We look for the biaxial strain in the (001) plane that brings the band gap of GaN (zinc blende) to 2.75 eV, allowing a tolerance of 0.02 eV. The calculations use HSE06@PBE in GPAW 26.7.0. Structural relaxation was carried out earlier with PBEsol and not repeated for these calculations. Since calculations could be done at 0, +1, +2 and +3 % only, the question must be answered among these values.

Starting at 0 %, we find 3.02 eV.

Too high at the outermost setting: the remaining candidates all lie on one side. Moving to +2 %, we obtain 2.76 eV. With 2.76 eV at +2 %, the target of 2.75 eV is met, after two runs.